The aim was to find, among 9 crystals that contain cobalt, a crystal with a mean nearest-neighbour distance of 2.5166 Å within 0.0080 Å. Calculations used PET-OMat-S in UPET 0.3.1, one candidate after another.

The table gives the mean atomic mass, known beforehand for all candidates.

```
candidate    structure  mean atomic mass (u)
Co5AuSn6         P-3m1                   100
HfCo4Ge6         I-42m                    77
AlCoPt            P3m1                    94
YCoAgB2          I-4m2                    55
Co3Pd            P-6m2                    71
Co3SiGe           P3m1                    56
CoNi2IrSi4          Pm                    60
Co2Pt2SiSn3         Pm                   112
HfCoIrSi2         Cmme                    97
```

We guided the choice by a trend seen in earlier results for crystals that contain cobalt. Those with a higher mean atomic mass mostly show a larger mean nearest-neighbour distance.

For HfCo4Ge6, the first candidate, the mean nearest-neighbour distance is 2.3636 Å. To raise the result, we chose HfCoIrSi2, whose mean atomic mass is higher (97 u). This gives 2.4060 Å. The value is too low. The next candidate, Co2Pt2SiSn3, has a higher mean atomic mass of 112 u and gives 2.5164 Å. It is therefore the crystal we were looking for. The search took three runs.